Tuning the effective electron mass of AuCl3 (P2_1/c) by biaxial strain in the (001) plane

The question here is at which biaxial strain in the (001) plane the effective electron mass of AuCl3 (P2_1/c) comes within 0.002 mₑ of 2.315 mₑ. I answered it with LDA calculations in GPAW. The structures used here were relaxed beforehand with HSE06+D3. I can only run the calculation at the following settings: -1, -0.5, 0, +0.5 and +1 %.

A first calculation at 0 % gives 2.389 mₑ. This is above the target. To learn which way to go, I made a second run at -0.5 % and obtained 2.314 mₑ. With this result the search is finished, after two runs in total.